## Search for the biaxial strain in the (001) plane that gives Ru2BrCl5 (Amm2) a target mean nearest-neighbour distance

At which biaxial strain in the (001) plane does Ru2BrCl5 (Amm2) have a mean nearest-neighbour distance of 2.3773 Å? A deviation of up to 0.0009 Å is accepted. The search uses PBE+D3(BJ) calculations run in VASP 6.6.1. No runs can be made at settings other than -3, -1.5, 0, +1.5 and +3 %.

A first run at +3 % gives 2.3811 Å. Status: the value is too high. Known relation: stretching a crystal usually moves its atoms apart. Next setting: 0 %. Result: 2.3722 Å. By a straight line through the last two points, the target lies near +1.7 %. +1.5 % is the nearest setting available. It yields 2.3768 Å. The tolerance is met. The search concludes with three runs in total.